Calculations with PBE+D3(BJ) in GPAW are made for one candidate at a time to find which of 11 crystals that contain gallium has a band gap of 1.574 eV to within 0.090 eV.

Starting point: mean nearest-neighbour distance per candidate, from earlier calculations.

| candidate | structure | mean nearest-neighbour distance (Å) |
|---|---|---|
| GaAlP2 | P-4m2 | 2.3650 |
| NaGaS2 | P-6m2 | 2.4730 |
| Zn2Ga2Se5 | P-3m1 | 2.5724 |
| Al5Ga2InTe3Se5 | Pm | 2.5105 |
| GaAs | rock salt | 2.6630 |
| Ga2InAs3 | I-4m2 | 2.5059 |
| Ga6TeSe5 | Cm | 2.4811 |
| GaTeCl | Pnnm | 2.3716 |
| GaInS2 | R3m | 2.4452 |
| GaAuTe2 | P4/nmm | 2.8565 |
| LiGaO2 | P6_3/mmc | 1.8418 |

Earlier results for crystals that contain gallium show that those with a larger mean nearest-neighbour distance mostly have a smaller band gap. This guides the choice of candidates. First candidate: LiGaO2. Calculated band gap: 2.736 eV. The result is too high. GaAlP2, with a larger mean nearest-neighbour distance (2.3650 Å), follows and gives 1.607 eV. This crystal meets the target, and no further candidates need to be checked.